### VMoSe2S2 (P-6m2): setting the density of states near the Fermi level by biaxial strain in the (0001) plane

Sought here is the biaxial strain in the (0001) plane that gives VMoSe2S2 (P-6m2) a density of states near the Fermi level of 0.27 states/eV per atom within 0.01 states/eV per atom. The values come from PBE+D3(BJ) in GPAW 26.7.0. At settings other than -1.2, 0, +1.2 and +2.4 %, no runs can be done.

With 0 % as the starting point, the value is 0.24 states/eV per atom. That is too low, and one run does not show which way to go, so a second run follows at -1.2 %. It gives 0.27 states/eV per atom. The target of 0.27 states/eV per atom is met within the tolerance, and the search is complete after two runs.